We determine the biaxial strain in the (0001) plane at which MnO (R-3m) attains a mean nearest-neighbour distance of 2.1689 Å to within 0.0010 Å, using PBEsol in Quantum ESPRESSO. Runs can be carried out only at -3.6, -2.4, -1.2 and 0 %, with no intermediate settings.

We start at −1.2 % and obtain 2.1765 Å. The value obtained so far is too high. It is known that stretching a crystal usually moves its atoms apart, so the search moves to −3.6 % and obtains 2.1615 Å. A linear estimate from the last two points places the target near −2.4 %. We run the closest setting, −2.4 %, and obtain 2.1686 Å. The result is close enough to the target of 2.1689 Å, so no further runs are needed.

For reference, each run is listed below in order of execution.

```
strain (%)	mean nearest-neighbour distance (Å)
-1.2	2.1765
-3.6	2.1615
-2.4	2.1686
```